Screening crystals of space group P3_121 by band gap

Among 8 crystals of space group P3_121, the aim was to find one whose band gap is 3.4 eV, give or take 0.1 eV. Each candidate was calculated in turn with PBEsol, using SIESTA 5.4.2.

The table below gives the mean nearest-neighbour distance for each candidate, taken from earlier calculations.

```json
[
  {"candidate": "GeO2", "mean nearest-neighbour distance (Å)": 1.7781},
  {"candidate": "TiO2", "mean nearest-neighbour distance (Å)": 1.8079},
  {"candidate": "ZnPbO2", "mean nearest-neighbour distance (Å)": 2.0680},
  {"candidate": "BaZnO2", "mean nearest-neighbour distance (Å)": 2.1007},
  {"candidate": "Te", "mean nearest-neighbour distance (Å)": 2.9632},
  {"candidate": "Se", "mean nearest-neighbour distance (Å)": 2.5024},
  {"candidate": "HgTe", "mean nearest-neighbour distance (Å)": 2.7948},
  {"candidate": "SnO2", "mean nearest-neighbour distance (Å)": 1.9907}
]
```

Among crystals of space group P3_121, a larger mean nearest-neighbour distance usually goes with a smaller band gap, at least in earlier results. That steered which candidates I picked.

For Te, the first candidate, the band gap came out as 0.0 eV.

That is too low, so the next candidate had a smaller mean nearest-neighbour distance: TiO2, at 1.8079 Å. It gave 3.4 eV.

So this is the crystal in question, and the search ended after two runs.